The target is a band gap of 1.53 eV for SnS2 (single layer), with a tolerance of 0.01 eV. The biaxial strain in its plane is varied between runs, each calculated with LDA in GPAW. At settings other than -2.4, -1.2, 0, +1.2 and +2.4 %, no runs could be done.

A first run is made at 0 %. It gives 1.47 eV.

The result falls short of the target, and one run alone does not show which way the setting should change. A second run at -1.2 % gives 1.43 eV.

The result moved away from the target. A run on the other side, at +2.4 %, yields 1.53 eV.

The deviation from the target is now within the tolerance, and the search is concluded.

Each of the runs discussed above appears in the table below, in order of execution.

```
strain (%)	band gap (eV)
0	1.47
-1.2	1.43
2.4	1.53
```